Target: a density of 9.9 g/cm³, within 0.1 g/cm³, among 9 crystals that contain fluorine. Candidates are calculated one at a time with r2SCAN+rVV10 in the unnamed code. The table lists the mean atomic mass of each candidate, known beforehand.

```
candidate	structure	mean atomic mass (u)
BaF2	Pnma	58
RbKAl2F8	Cmmm	28
In2NiF4	I4/mmm	52
HfGaN2F	P-6m2	59
Sr2GeSnF8	P4mm	43
HfGaAs2F	P-6m2	83
Hf2Pb2N3F3	Pmmm	87
CoF2	rutile	32
ScNbGe2F6	Amm2	40
```

Earlier results for crystals that contain fluorine show that those with a higher mean atomic mass mostly have a higher density. This guides the choice of candidates.

1. The search begins with HfGaN2F, which gives 8.2 g/cm³.
2. That is too low. Next comes a crystal with a higher mean atomic mass: HfGaAs2F, at 83 u. It gives 6.8 g/cm³.
3. Against the rule of thumb, HfGaAs2F lies further from the target. So mean atomic mass does not decide alone. The search goes on. Being too low, the value points to a higher mean atomic mass. Accordingly, Hf2Pb2N3F3 (87 u) is calculated next, giving 9.9 g/cm³.

This crystal satisfies the search for 9.9 g/cm³. Total: three runs.